Screening films with (001) faces for a wanted ionisation energy

Among 10 films with (001) faces, the goal is an ionisation energy of 8.56 eV, within 0.09 eV. Candidates are calculated individually with LDA using VASP 6.6.1. For the structures themselves, a relaxation with PBEsol was done first, and these calculations start from it. For each candidate we already have the band gap from earlier calculations:

```
candidate,crystal structure,film,band gap (eV)
LiGaO2(001),I4_1/amd,10.7 Å,1.51
CaMgSi(001),Pnma,4.1 Å,0.43
LiAlO2(001),P4_12_12,7.8 Å,3.75
SnF2(001),P4_12_12,10.2 Å,2.81
HfSe2(001),P2_1/c,16.2 Å,0.78
PbF2(001),–,"8 Å, Pb at the surface",4.29
AlPO4(001),P2_1,4.5 Å,5.55
TiO2(001),I4_1/amd,7.2 Å,1.48
CaMoO4(001),–,"8 Å, O at the surface",3.30
PbI2(001),rutile,7.1 Å,1.52
```

Earlier results for films with (001) faces suggest that a larger band gap usually goes with a higher ionisation energy, and we use that to guide the choice.

1. The first candidate is PbI2(001), with an ionisation energy of 5.86 eV.
2. Too low, so the next choice is PbF2(001), whose band gap is larger at 4.29 eV. The result is 6.73 eV.
3. The value is below the target. A crystal with a larger band gap is needed, so I took AlPO4(001) (band gap of 5.55 eV), and it gives 8.57 eV.

That is within tolerance, so this crystal is the answer to the search.